Using GFN1-xTB in tblite, we search for the biaxial strain in the (010) plane that gives GaB3P2N2 (Imm2) a minimum direct gap of 1.236 eV, within 0.006 eV. The choice is limited to -0.8, 0, +0.8 and +1.6 %, because runs were possible only at these settings.

At 0 %, the first calculation gives 1.279 eV.

Because the value is too high and one run gives no direction, a second calculation is done at +0.8 %. The result is 1.317 eV.

The last two runs give a linear estimate of about −0.91 %. The nearest setting to this is −0.8 %, where the result is 1.235 eV.

This meets the target within the tolerance, which ended the search.